We searched for the biaxial strain in the (001) plane that brought the volume per atom of LaCo2B2 (I4/mmm) to 13.157 Å³, within 0.020 Å³, using r2SCAN calculations in VASP. The available settings were -0.8, 0, +0.8 and +1.6 %, and no runs were made at other values.

At +1.6 %, the first calculation gave 13.424 Å³. The result was too high, and it is known that stretching a crystal usually gives it more volume. The search therefore moved to +0.8 %, which gave 13.293 Å³.

A straight line through the last two runs reached the target at about -0.03 %. The nearest available setting was 0 %, which gave 13.165 Å³. This was close enough to the target, and we stopped the search at that point.

All runs made so far are collected in the following table in the order they were carried out.

| strain (%) | volume per atom (Å³) |
|---|---|
| 1.6 | 13.424 |
| 0.8 | 13.293 |
| 0 | 13.165 |